Crystals of space group P-62m that contain germanium selected by their elastic constant C12

Using SevenNet-l3i5 in SevenNet, we calculate the elastic constant C12 of 8 crystals of space group P-62m that contain germanium one at a time until one reaches 153.39 GPa, within 2.00 GPa.

For each candidate, the table below lists the formation energy obtained in earlier calculations.

```
candidate	formation energy (eV/atom)
Ta3Co3SiGe2	-0.4599
Ti3Co3Si2Ge	-0.7518
Zr6NiGe2	-0.6142
PdPtGe	-0.4974
CoPdGe	-0.3252
NiPdGe	-0.4284
PdIrGe	-0.3187
FeRhGe	-0.3014
```

Within crystals of space group P-62m that contain germanium, earlier results link a higher formation energy to a higher elastic constant C12 in most cases, which offers a guide for the search.

The first candidate is Ta3Co3SiGe2, and its elastic constant C12 comes out as 149.49 GPa.

Being below the target, this result leads us to NiPdGe, which has a higher formation energy of −0.4284 eV/atom. The calculation returns 122.91 GPa.

For NiPdGe, the value moved the wrong way despite its formation energy, which shows that other factors play a part. The search goes on. Being below the target, this result leads us to FeRhGe, which has a higher formation energy of −0.3014 eV/atom. The calculation returns 154.19 GPa.

That crystal meets the target within the tolerance, so the search concludes here, having taken three runs.